Using PBE in VASP, we calculate the density of MgZn6Se7 (R3m) at several settings of the biaxial strain in the (0001) plane, looking for the one that gives 4.837 g/cm³ within 0.008 g/cm³. Runs are available at -0.8, 0, +0.8 and +1.6 % and at no other settings.

A first calculation at +0.8 % yields 4.728 g/cm³. Our current value is too low. Because stretching a crystal usually lowers its density, the next run uses -0.8 %, and the result is 4.833 g/cm³. At -0.8 % we get 4.833 g/cm³, which meets the target. The search needed two runs.